Among 8 single layers, I searched for one with an effective hole mass within 0.010 mₑ of 0.160 mₑ, calculating the candidates one at a time with LDA in SIESTA. Before the calculations, the crystal structures had been relaxed with PBE+D3(BJ).

For each candidate, the band gap is already known from earlier calculations. I collect these values in the following table.

```
candidate      band gap (eV)
ZrSe2                    0.4
HfS2                     1.0
Hf4TiS10                 0.5
Sn2SeS3                  1.0
WMoSe3S                  1.6
GeSn3Se7S                0.4
Sc2BiSbTe2Se4            1.4
GaSe                     2.0
```

I relied on a trend seen in earlier results for single layers: where the band gap is larger, the effective hole mass is mostly larger as well.

1. The first candidate is Sn2SeS3, and its effective hole mass comes out as 0.442 mₑ.
2. Since the result is too high, the next candidate has a smaller band gap. I chose Hf4TiS10 (0.5 eV), which gives 0.215 mₑ.
3. Too high, so I looked for a smaller band gap and took ZrSe2 (0.4 eV). The result is 0.164 mₑ.

This is the crystal sought, with a value that matches 0.160 mₑ within the tolerance.